Which of 12 crystals that contain germanium had a band gap of 4.198 eV, within 0.100 eV? To find out, we calculated the band gap of one candidate at a time, using HSE06@PBE in GPAW. The structures used here came from an earlier relaxation with PBE.

To guide the search, we used the mean atomic mass, which was already known for all candidates. The table below gives it.

| candidate | mean atomic mass (u) |
|---|---|
| Si2GeN4 (spinel) | 26.4 |
| MgZnGe2O6 (C2/c) | 33.1 |
| LaNbGe2O6 (Amm2) | 47.3 |
| Si4Ge (C2/m) | 37.0 |
| GeO2 (Pa-3) | 34.9 |
| Al2SiGeO7 (Cm) | 24.2 |
| SiGeSnN4 (Pm) | 39.4 |
| Si2GeSn3Se12 (P1) | 79.6 |
| CsGeI2Br (Pmm2) | 107.8 |
| Mg3ZnGe2Sn2N8 (P1) | 39.6 |
| SiGe3Sn2N8 (C2) | 42.5 |
| Hf2GeSn3N8 (Pm) | 64.1 |

Our choice was guided by earlier results for crystals that contain germanium. In those, a higher mean atomic mass had mostly come with a smaller band gap.

As the first candidate we took Hf2GeSn3N8. The result was 1.823 eV. We were below the target. Following the rule of thumb, we tried Al2SiGeO7, whose mean atomic mass of 24.2 u is lower. The result was 5.312 eV. Using a linear estimate from the last two results, we expected the target at a mean atomic mass of about 36.9 u. Among the remaining candidates, Si4Ge was nearest, at 37.0 u. It gave 1.144 eV. A straight line through the last two results gave about 27.6 u for the mean atomic mass we needed. The closest candidate still available was Si2GeN4, at 26.4 u, and it gave 4.417 eV. The last two results defined a straight line, which met the target at a mean atomic mass of about 27.1 u. We chose MgZnGe2O6 (33.1 u) as the closest match and obtained 4.149 eV. This was the crystal we had been looking for, so the search stopped here.